At which pressure does the density of HfPbSO2 (Pmm2) reach 8.76 g/cm³, within 0.05 g/cm³? PBEsol calculations in VASP 6.6.1 are used to find out. No settings other than 0, 4, 8, 12 and 16 GPa can be run.

At 4 GPa, the first calculation yields 9.03 g/cm³.
The search moves to 0 GPa, because the value is too high and pressure raises the density. The result there is 8.76 g/cm³.
The tolerance is met, and the search concludes.